## Target minimum direct gap among crystals of two elements

The question is which of 9 crystals of two elements has a minimum direct gap of 3.925 eV, within 0.100 eV. The minimum direct gap is calculated for one candidate at a time with HSE06 in PySCF 2.15.1. The calculations were done on structures that had previously been relaxed with LDA. Already available for all candidates is the mean atomic mass, as listed below.

\begin{tabular}{lrr}
\hline
candidate & structure & mean atomic mass (u) \\
\hline
SnS2 & I-42d & 61 \\
Cu2O & Pn-3m & 48 \\
CO2 & Fd-3m & 15 \\
SiGe3 & C2/m & 61 \\
InN & zinc blende & 64 \\
GeTe & R3m & 100 \\
GeS2 & I-42d & 46 \\
InN & wurtzite & 64 \\
GaN & wurtzite & 42 \\
\hline
\end{tabular}

Earlier results for crystals of two elements show that those with a higher mean atomic mass mostly have a smaller minimum direct gap. This was used to guide the choice of candidates.

The search is started with InN (zinc blende). Its minimum direct gap is found to be 0.447 eV. With the result below the target, CO2 is calculated next, as its mean atomic mass of 15 u is lower. This yields 6.618 eV. Fitting a straight line to the last two results gives a mean atomic mass of about 36 u. So GaN is next, at 42 u. Its result is 3.235 eV. Search outcome: no match. According to the guiding rule and the values computed so far, the wanted crystal should have a mean atomic mass in the range 15 u to 42 u. No candidate left untested falls within this range. The closest value, 3.235 eV, was given by GaN.